Goal: among 12 crystals of space group P4/mmm, find one with an elastic constant C44 of 100.27 GPa within 4.00 GPa. The elastic constant C44 is computed with MACE-MPA-0 in MACE for one candidate after another.

Earlier calculations give the volume per atom for each candidate, as follows.

| candidate | volume per atom (Å³) |
|---|---|
| Eu2ZrTiO6 | 13.56 |
| Ta3GaRu2 | 16.38 |
| Ba2HfNbO6 | 14.63 |
| Ca2CuAsO4 | 13.23 |
| ZrTiCN | 11.34 |
| TiFePd6 | 15.04 |
| Ba2ZrHfO6 | 15.15 |
| Ti4Ni3Ir | 14.06 |
| AlCu2Mo | 13.26 |
| Al3Ag | 16.68 |
| Fe2NiPd | 12.74 |
| NaEuGa6 | 20.56 |

Earlier results for crystals of space group P4/mmm show that those with a larger volume per atom mostly have a lower elastic constant C44. This relation guides the choice among the candidates.

Starting with Ta3GaRu2, I obtain an elastic constant C44 of 69.40 GPa. Since the result is below the target, I picked a crystal with a smaller volume per atom: Ba2HfNbO6, at 14.63 Å³. It gives 67.99 GPa. The result for Ba2HfNbO6 moved away from the target, against the rule of thumb, so volume per atom is not the only factor. I continue the search. Since the result is below the target, I picked a crystal with a smaller volume per atom: Ca2CuAsO4, at 13.23 Å³. It gives 19.31 GPa. This is against the rule of thumb: Ca2CuAsO4 lies further from the target than before. Other factors besides volume per atom play a part, so I keep searching. Since the result is below the target, I picked a crystal with a smaller volume per atom: ZrTiCN, at 11.34 Å³. It gives 145.24 GPa. The straight line through the last two results meets the target near a volume per atom of 12.01 Å³, so I ran Fe2NiPd, whose volume per atom of 12.74 Å³ is the closest left. It gives 101.39 GPa. That is within tolerance of the target, so this is the crystal the search was for.